At which biaxial strain in the (001) plane does the band gap of Ge2SnO6 (C2/c) reach 2.274 eV, within 0.005 eV? Calculations with PBEsol in the unnamed plane-wave code answer this. Each candidate setting must come from this list: -0.5, 0, +0.5 and +1 %.

The search opens at +0.5 % with a result of 2.213 eV. That is too low, and one run does not show which way to go, so we try -0.5 %. It gives 2.276 eV. This one is within the tolerance, and the search finishes.